Search over share of In replaced by Ga for a target lattice parameter a of AlInP2 (P3m1)

The question here is at which share of In replaced by Ga the lattice parameter a of AlInP2 (P3m1) comes within 0.01 Å of 3.92 Å. I answered it with PBE calculations in VASP. The answer has to come from runs at 0, 33.3, 66.7 and 100 %, as I cannot run at any other setting.

I started at 33.3 %, which gives 3.99 Å. This is above the target. To learn which way to go, I made a second run at 0 % and obtained 4.04 Å.

The linear estimate from the last two runs is about 80 %. I used 66.7 %, the nearest setting available, and it gives 3.94 Å. Since the step went the right way but stopped short, I continued to 100 %, which gives 3.88 Å. No available setting meets the target. The results for the neighbouring settings 66.7 % and 100 % enclose 3.92 Å, yet both fall outside the tolerance. I list 66.7 % as the closest, with 3.94 Å, and linear interpolation between the two gives about 78 %.

For reference, I give every run in the table below, in the order of calculation.

\begin{tabular}{lr}
\hline
share replaced (\%) & a (Å) \\
\hline
33.3 & 3.99 \\
0 & 4.04 \\
66.7 & 3.94 \\
100 & 3.88 \\
\hline
\end{tabular}